Among 10 crystals that contain tin, one with an effective hole mass of 1.786 mₑ within 0.020 mₑ is sought. The calculations use r2SCAN+rVV10 in the unnamed code, one candidate at a time. These results rest on structures relaxed earlier with rVV10.

Each candidate's band gap, taken from earlier calculations, appears in the following table.

\begin{tabular}{lrr}
\hline
candidate & structure & band gap (eV) \\
\hline
GeSnBi4Te8 & C2/m & 0.64 \\
Ge3Sn2Pb3Te2Se6 & Cm & 1.04 \\
Sn2SeS & Amm2 & 0.64 \\
Ge3SnSe2S2 & Pm & 1.25 \\
GeSn2Pb5Te2Se6 & Cm & 1.00 \\
Ge3Sn5O8 & Cm & 1.91 \\
Sn4Te2SeS & Pm & 0.74 \\
Pt2Sn2Se5S3 & Pm & 0.61 \\
Ge5Sn2PbTe2Se6 & Cm & 0.89 \\
Ge6Sn2Te3Se5 & Pm & 0.70 \\
\hline
\end{tabular}

Earlier results for crystals that contain tin show that those with a larger band gap mostly have a larger effective hole mass. This guides the choice among the candidates.

1. The first candidate is Sn2SeS, with an effective hole mass of 0.140 mₑ.
2. Since the result is too low, Ge3Sn5O8 is chosen next for its larger band gap of 1.91 eV, and it gives 1.786 mₑ.

The search is complete after two runs, since this crystal meets the target.